## In2O3 (R-3c): adjusting share of In replaced by Ga to reach a chosen band gap

We want to find the share of In replaced by Ga at which the band gap of In2O3 (R-3c) reaches 1.82 eV, within 0.08 eV. To answer this, we run calculations with PBE in FLEUR MaX-R8.1. The calculations use crystal structures that we relax beforehand with PBEsol. Our runs are limited to the settings 0, 25, 50, 75 and 100 %.

We begin with a run at 75 %, which gives 2.18 eV. We are above the target but cannot yet tell which way to go, so we run at 25 % as well. This gives 1.42 eV. From a linear estimate based on the last two runs, we expect the target near 51 %. We run at 50 %, the closest available setting, and obtain 1.77 eV. The result falls within the tolerance, so no further run is needed.